## Screening crystals of four elements for a given density

Which of these 8 crystals of four elements has a density of 4.86 g/cm³, within 0.10 g/cm³? We calculate the density with LDA in SIESTA, one candidate at a time. The mean atomic mass of all candidates is known beforehand and is given in the table.

```
candidate,mean atomic mass (u)
AlIn4Sb2As3 (R3m),95
Co2NiRuSi8 (P4/mmm),42
Si4Ge2SnC3 (Imm2),41
Nb3MoSeS7 (P3m1),57
Ba2HfGeO6 (P4/mmm),62
BaSrBrN (P2/m),80
Hf3VAlSi3 (Pm),87
ZrHfTeSe3 (Pm),106
```

Earlier results for crystals of four elements suggest a trend: a higher mean atomic mass usually comes with a higher density. The choice of candidates follows this trend. For Hf3VAlSi3, our first candidate, the calculation gives 9.15 g/cm³. Too high. We therefore choose Si4Ge2SnC3, with a lower mean atomic mass of 41 u, and obtain 4.36 g/cm³. A straight line through the last two results puts the target at a mean atomic mass of about 46 u. Of the candidates left, Co2NiRuSi8 comes nearest, with 42 u, and it gives 5.35 g/cm³. After three runs, the search ends without a match. The results so far, together with the rule that guided the search, place the wanted crystal at a mean atomic mass between 41 u and 42 u, but none of the untried candidates falls in that range. The closest result was that of Co2NiRuSi8, at 5.35 g/cm³.